We sought the biaxial strain in the (0001) plane at which the minimum direct gap of ZnS (P6_3mc) reaches 2.065 eV, within 0.007 eV, using PBEsol calculations in GPAW. Within this study, runs can be made at 0, +0.5, +1 and +1.5 % and at no other setting.

Our initial setting of 0 % gives 2.089 eV. +1 % was tried next, because the first run, made at the end of the range of settings, gave a value that was too high and left candidates on one side only. It gave 1.994 eV. With the target bracketed by 0 % and +1 %, a run at the intermediate setting +0.5 % yields 2.052 eV. Neither 0 % nor +0.5 %, which are neighbouring settings, gives a result within the tolerance, although the target of 2.065 eV lies between their values. The closest result is that of +0.5 %, namely 2.052 eV. A linear estimate between the two points gives about +0.32 %.